Which of the crystals that contain lead has the wanted maximum zone-centre phonon frequency without LO shift

We search among 13 crystals that contain lead for one with a maximum zone-centre phonon frequency without LO shift of 801 cm⁻¹ within 20 cm⁻¹, computing one candidate after the other with PBEsol in the unnamed plane-wave code. Earlier calculations supply the volume per atom for all candidates. We list them in the table below.

| candidate | volume per atom (Å³) |
|---|---|
| Pb4Bi2O (I4/mmm) | 28.542 |
| V6SnPb (Pm-3) | 14.967 |
| ZnNiPb2 (P-3m1) | 20.660 |
| NbPbO3 (cubic perovskite) | 13.176 |
| ZnPb2Te2Se (I4/mmm) | 29.579 |
| SrCaTiPbO6 (I-4) | 12.758 |
| Si5PbN8 (R-3m) | 9.400 |
| Li2PbO2 (P2_12_12_1) | 13.284 |
| PbO2 (Pnnm) | 14.184 |
| Al7Pb (P4/mmm) | 18.364 |
| Sc2ZrPbO6 (P4/mmm) | 12.432 |
| HfNbPb2O6 (P4/mmm) | 13.588 |
| ZnCu2PbSe4 (I-4) | 23.389 |

Earlier results on crystals that contain lead guide the search. In that group, crystals whose volume per atom is larger mostly have a lower maximum zone-centre phonon frequency without LO shift.

1. The first candidate is ZnPb2Te2Se, and its maximum zone-centre phonon frequency without LO shift comes out as 205 cm⁻¹.
2. The value lies below the target, so the next candidate has a smaller volume per atom: V6SnPb at 14.967 Å³, giving 258 cm⁻¹.
3. That is too low, so we take a crystal with a smaller volume per atom: Si5PbN8, with 9.400 Å³. It gives 876 cm⁻¹.
4. A straight line through the last two results places the target at a volume per atom of about 10.076 Å³. Among the remaining candidates, Sc2ZrPbO6 comes nearest, with 12.432 Å³, and gives 788 cm⁻¹.

This meets the target 801 cm⁻¹, so this crystal is the one we look for. The search ends after four runs.